The question addressed here is which of 11 crystals of two elements reaches an effective electron mass of 0.347 mₑ, with a tolerance of 0.030 mₑ. It is answered by calculating the effective electron mass with PBE in CP2K, candidate by candidate. The band gap of each candidate is known from earlier calculations and is listed below.

| candidate | structure | band gap (eV) |
|---|---|---|
| YF3 | Pnma | 7.63 |
| Ta2O5 | Pmm2 | 1.95 |
| LiS | P6_3/mmc | 0.99 |
| Si5Ge3 | Amm2 | 0.40 |
| Y2O3 | P-3m1 | 4.13 |
| CaO | rock salt | 3.76 |
| SnC7 | P-43m | 1.63 |
| PtP2 | Pa-3 | 1.06 |
| Al2O3 | R3m | 4.05 |
| LaF3 | Fm-3m | 6.33 |
| RbI | CsCl type | 3.16 |

In earlier results for crystals of two elements, those with a larger band gap have, for the most part, a larger effective electron mass. The selection of candidates takes this into account. The search begins with YF3, for which the calculated effective electron mass is 1.275 mₑ. Too high, so LiS is tried next, with a smaller band gap of 0.99 eV. Its result is 0.503 mₑ. With the value too high, Si5Ge3 is chosen next for its smaller band gap of 0.40 eV. The calculation returns 0.345 mₑ. This lies within the tolerance around the target of 0.347 mₑ, so this crystal is the one sought. The search required three runs.